The search described here concerns the biaxial strain in the (010) plane at which the volume per atom of AlGaIn2S6 (Cm) attains 22.954 Å³, allowing a deviation of 0.060 Å³. It relies on calculations with PBEsol, run in GPAW 26.7.0. The set of permitted settings comprises 0, +1, +2 and +3 % and nothing beyond these.

At +1 %, the first run produces a value of 22.159 Å³. It is known that stretching a crystal usually gives it more volume. As the value at this stage is too low, the search proceeds to +2 %, which gives 22.540 Å³. A linear estimate based on the last two results places the target near +3.1 %. The run is therefore made at +3 %, the closest available setting, and yields 22.931 Å³. This value lies within the tolerance, and the search concludes.